Calculations with PBEsol+D3(BJ), carried out in Quantum ESPRESSO, were used to determine the biaxial strain in the (001) plane at which the mean nearest-neighbour distance of Al (fcc) equals 2.8093 Å within 0.0020 Å. The search is restricted to the computed settings, namely -1, 0, +1 and +2 %.

The first run, at 0 %, gives 2.8012 Å.

As stretching a crystal usually moves its atoms apart, and the value obtained so far was too low, the search continued with +1 %. The result was 2.8086 Å. The result is close enough to 2.8093 Å, so no further runs are needed. The search took two runs.